**Matching a required mean nearest-neighbour distance within crystals of four elements**

The question is which of these 11 crystals of four elements has a mean nearest-neighbour distance of 2.8397 Å, within 0.0300 Å. The mean nearest-neighbour distance is calculated with PBE in VASP, one candidate at a time. Here is the mean atomic mass for all candidates, which was known beforehand.

```
candidate            mean atomic mass (u)
Mg2PbSe2S (P-3m1)                    74.3
GaInAg2S4 (Ama2)                     66.1
ScAlGa2O6 (Cm)                       30.7
BaCaZr2O6 (P4mm)                     45.6
Na2ZnHgAs2 (P-4m2)                   77.0
BaTi4Pb3O12 (I4mm)                   57.1
CsAuIBr2 (Fmmm)                     123.3
BaAl2SnO6 (Imm2)                     40.6
Na3ScCl4F2 (I4/mmm)                  29.4
ZrHfTi2O8 (Imm2)                     41.1
ZnNiCuPt (Pmm2)                      95.7
```

For crystals of four elements, earlier results link a higher mean atomic mass to a larger mean nearest-neighbour distance in most cases. This is used to pick the next candidate.

I started with GaInAg2S4 and got a mean nearest-neighbour distance of 2.3919 Å.

The last result lies below the target. Going to a higher mean atomic mass, the choice is ZnNiCuPt with 95.7 u, giving 2.5966 Å.

Since the value falls short, a candidate with a higher mean atomic mass comes next. That is CsAuIBr2 (123.3 u), which gives 2.8601 Å.

With this result inside the tolerance, the search is complete after three runs.